Our task is to find, among 15 crystals that contain carbon, a crystal whose density of states at the Fermi level is 0.73 states/eV per atom, within 0.02 states/eV per atom. We use PBE in Quantum ESPRESSO and calculate one candidate after another.

Each candidate's mean nearest-neighbour distance is known from earlier calculations, as shown in this table:

| candidate | structure | mean nearest-neighbour distance (Å) |
|---|---|---|
| Ge3C | R3m | 2.1436 |
| V5CN4 | I4/m | 2.0199 |
| Hf5CN4 | I4/m | 2.2664 |
| Zr5CN4 | I4/m | 2.2957 |
| TiC | rock salt | 2.1664 |
| NbSiC2 | P-4m2 | 1.9735 |
| SiC | WC type | 2.0931 |
| TaSiC2 | P-4m2 | 1.9758 |
| TaMoCN | P3m1 | 2.1987 |
| WSiC2 | P-4m2 | 1.9515 |
| WC | WC type | 2.2076 |
| Sc2Pb2P2C | P-6m2 | 2.4125 |
| Ti5CN4 | I4/m | 2.1134 |
| MoC | WC type | 2.1984 |
| ZrHfC2 | P4/mmm | 2.3399 |

Earlier results for crystals that contain carbon show that those with a larger mean nearest-neighbour distance mostly have a lower density of states at the Fermi level. We use this to guide our choice.

We start with Ti5CN4. Its density of states at the Fermi level comes out as 0.38 states/eV per atom.

We are below the target, which points to a smaller mean nearest-neighbour distance. The next candidate is WSiC2, with a mean nearest-neighbour distance of 1.9515 Å, and it gives 0.73 states/eV per atom.

So this is the crystal we were looking for, and the search stops here after two runs.